We search 11 crystals that contain tantalum for one with a density of 12.801 g/cm³, within 0.200 g/cm³, and calculate each candidate in turn with PET-OMat-S in UPET. We start from the mean atomic mass, already known for all candidates:

| candidate | mean atomic mass (u) |
|---|---|
| TaV2Ge6 (C222) | 79.85 |
| Ta5VC6 (P-3m1) | 85.65 |
| TiTa2Mo3 (P4/mmm) | 116.27 |
| TaPt (P4/nmm) | 188.01 |
| TaNb3C4 (R-3m) | 63.46 |
| ZrTa (Cmmm) | 136.09 |
| LuTaO4 (P-4m2) | 69.99 |
| Hf3Ta2Si (P6_3/mmc) | 154.24 |
| TiTaW2Si4 (Pmm2) | 88.60 |
| Ta2Al3C4 (P6_3/mmc) | 54.54 |
| TaVCN (R3m) | 64.48 |

The choice of candidates follows earlier results for crystals that contain tantalum, in which those with a higher mean atomic mass mostly show a higher density. The first candidate is TaV2Ge6, and its density comes out as 8.596 g/cm³. This is too low, so we move to a crystal with a higher mean atomic mass: ZrTa, with 136.09 u. It gives 11.172 g/cm³. Too low, so we pick Hf3Ta2Si, with a higher mean atomic mass of 154.24 u, and get 12.724 g/cm³. That makes this crystal the one we want, and we stop here.